Finding a crystal with a wanted formation energy among crystals that contain sodium

In this example, the question is which of 14 crystals that contain sodium has a formation energy of -1.2514 eV/atom, within 0.0600 eV/atom. We calculate the formation energy for one candidate at a time, using r2SCAN in the unnamed code.

The table below collects the volume per atom for all candidates, known from earlier calculations.

```json
[
  {"candidate": "Na3NbO8", "structure": "I-42m", "volume per atom (Å³)": 12.2},
  {"candidate": "Na2CuF4", "structure": "P2_1/c", "volume per atom (Å³)": 12.0},
  {"candidate": "NaSc2AgTe2Se2", "structure": "P4/mmm", "volume per atom (Å³)": 24.0},
  {"candidate": "NaLi3PbO4", "structure": "P-1", "volume per atom (Å³)": 11.1},
  {"candidate": "NaCuTe", "structure": "P4/nmm", "volume per atom (Å³)": 22.5},
  {"candidate": "NaHgP", "structure": "P4/nmm", "volume per atom (Å³)": 22.4},
  {"candidate": "NaLiTe2", "structure": "P3m1", "volume per atom (Å³)": 29.1},
  {"candidate": "NaLiSb2Se4", "structure": "P2_1/m", "volume per atom (Å³)": 25.4},
  {"candidate": "Na3S2O", "structure": "P3", "volume per atom (Å³)": 19.1},
  {"candidate": "NaBiO3", "structure": "C2/m", "volume per atom (Å³)": 15.0},
  {"candidate": "NaLiCu2Se2", "structure": "Immm", "volume per atom (Å³)": 25.7},
  {"candidate": "NaBiS2", "structure": "I4_1/amd", "volume per atom (Å³)": 23.4},
  {"candidate": "NaIn2", "structure": "P6_3/mmc", "volume per atom (Å³)": 26.4},
  {"candidate": "NaW2S4", "structure": "P2/m", "volume per atom (Å³)": 19.4}
]
```

Since earlier results for crystals that contain sodium show that a larger volume per atom mostly comes with a higher formation energy, the volume per atom gives us a hint about where to look. First on the list is NaSc2AgTe2Se2, which gives a formation energy of -1.1676 eV/atom. Because the result is too high, we choose NaBiS2, whose volume per atom of 23.4 Å³ is smaller. Its result is -0.8720 eV/atom. Contrary to expectation, NaBiS2 moved the result away from the target. The volume per atom alone does not decide the outcome, and the search goes on. Because the result is too high, we choose NaW2S4, whose volume per atom of 19.4 Å³ is smaller. Its result is -0.7314 eV/atom. The result for NaW2S4 moved away from the target, against the rule of thumb. So volume per atom is not all that counts, and the search continues. Because the result is too high, we choose NaBiO3, whose volume per atom of 15.0 Å³ is smaller. Its result is -1.2389 eV/atom. This is the crystal we were looking for, so the search is finished.